The question considered here is which of 9 crystals of three elements reaches a minimum direct gap of 2.7 eV to within 0.1 eV. Calculations in CP2K 2026.2 with PBE address it, candidate by candidate.

The following table lists the formation energy of the candidates, taken from earlier calculations.

```
candidate,formation energy (eV/atom)
Zr3Ge3N8 (R3),-0.597
K4SnS4 (P-43m),-0.947
MgSnAs2 (I-42d),-0.282
Sc4InN5 (R3m),-1.276
MgZn2S3 (I-4m2),-1.025
Al2GaSb3 (P3m1),-0.170
GaAlSb2 (P-4m2),-0.165
LaAlO3 (R-3),-2.975
LuGa3O6 (R3),-2.167
```

As earlier results for crystals of three elements show, those with a higher formation energy mostly have a smaller minimum direct gap, and this relationship informs the order in which candidates are examined.

The first candidate is GaAlSb2, with a minimum direct gap of 0.3 eV. The result is below the target, which points to a crystal with a lower formation energy. For Sc4InN5, with a formation energy of -1.276 eV/atom, the value obtained is 1.8 eV. A straight line through the last two results places the target at a formation energy of about -1.943 eV/atom. Of the remaining candidates, LuGa3O6 comes nearest, with -2.167 eV/atom, and it gives 2.7 eV. This crystal is therefore the one that was sought, and the search ends after three runs.